Which of 10 crystals of three elements has a density of states near the Fermi level of 0.107 states/eV per atom, within 0.010 states/eV per atom? We calculate density of states near the Fermi level for one candidate at a time, at the PBEsol+D3(BJ) level with VASP 6.6.1. Before the present calculations, each structure was relaxed with PBEsol.

Each candidate's mean atomic mass, available beforehand, is tabulated below.

| candidate | mean atomic mass (u) |
|---|---|
| LiZnSb (P4/nmm) | 65 |
| InCu3O2 (R-3m) | 56 |
| Sr2CuO3 (Immm) | 48 |
| InB2P3 (Imm2) | 38 |
| NaZnSb (P4/nmm) | 70 |
| ZnSnTe2 (R-3m) | 110 |
| ZnCuO2 (Pmma) | 40 |
| GaInSb2 (Cm) | 107 |
| SrAl2Ga2 (Imm2) | 56 |
| ZnInSb (P4/nmm) | 101 |

Guided by earlier results for crystals of three elements, in which a higher mean atomic mass mostly accompanies a higher density of states near the Fermi level, the search picks candidates accordingly.

1. Starting with InB2P3 yields 0.057 states/eV per atom.
2. A higher mean atomic mass is needed, and Sr2CuO3 (48 u) is calculated next, returning 0.117 states/eV per atom.

This crystal is the one sought, and the search ends after two runs.